## Finding the pressure that gives PbTe (rock salt) a target band gap

The aim is to find the pressure at which PbTe (rock salt) has a band gap of 0.599 eV to within 0.007 eV, using PBEsol in VASP 6.6.1. The settings open to us are limited to 0, 1, 2 and 3 GPa.

We started at 0 GPa, which gives 0.650 eV. Starting from an extreme setting gave a value above the target. That leaves only the settings on one side, and 2 GPa comes next, at 0.556 eV. From the last two runs, a linear estimate gives roughly 1.1 GPa. The run at 1 GPa, the closest available, yields 0.602 eV. That is within the tolerance of the target, so the search stops here.